The question to be answered is which of 15 point defects in crystals that contain molybdenum has a change in volume per atom of 6.219 %, within 0.200 %. The change in volume per atom is calculated for one candidate at a time with rev-vdW-DF2 in VASP 6.6.1.

Earlier calculations give the distance to the site's neighbours of the candidates, which is tabulated below.

| candidate | crystal structure | defect | mean distance to neighbours (Å) |
|---|---|---|---|
| WMoTe2S2 | P3m1 | Br-doped, cell of 24 atoms | 2.63 |
| W3MoSe8 | P-6m2 | Fe-doped, cell of 36 atoms | 2.45 |
| W3MoSe4S4 | Pmm2 | Sb-doped, cell of 24 atoms | 2.79 |
| TiWMoS6 | P3m1 | 4.17% As | 2.55 |
| WMo3Te4S4 | P3m1 | Sb-doped, cell of 36 atoms | 2.78 |
| TiMoTe3Se | P3m1 | Br-doped, cell of 24 atoms | 2.64 |
| TaMoSe3S | P3m1 | As-doped, cell of 24 atoms | 2.56 |
| WMoTe3S | P3m1 | 16.7% Sb | 2.85 |
| ZrMoTe2Se2 | P3m1 | 12.5% Sb | 2.90 |
| TiMoSe2S2 | P3m1 | P-doped, cell of 24 atoms | 2.44 |
| TaMoTe2Se2 | P3m1 | Bi-doped, cell of 24 atoms | 2.95 |
| Mo2Te3Se | P3m1 | Bi-doped, −2.25% biaxial strain in the (0001) plane, cell of 24 atoms | 3.11 |
| Mo2Se3S | P3m1 | As-doped, cell of 24 atoms | 2.56 |
| WMoTe2SeS | P3m1 | P-doped, cell of 24 atoms | 2.41 |
| TiMoS4 | P-6m2 | Re-doped, cell of 24 atoms | 2.41 |

Earlier results for point defects in crystals that contain molybdenum show that those with a larger distance to the site's neighbours mostly have a larger change in volume per atom. This is used to guide the choice of the next candidate.

The first candidate is Fe-doped W3MoSe8, and its change in volume per atom is found to be -0.512 %. The value lies below the target. A candidate with a larger distance to the site's neighbours is therefore needed, and Bi-doped Mo2Te3Se, with 3.11 Å, is calculated, giving 6.093 %. Since the target of 6.219 % is met within the tolerance, this crystal is taken as the answer.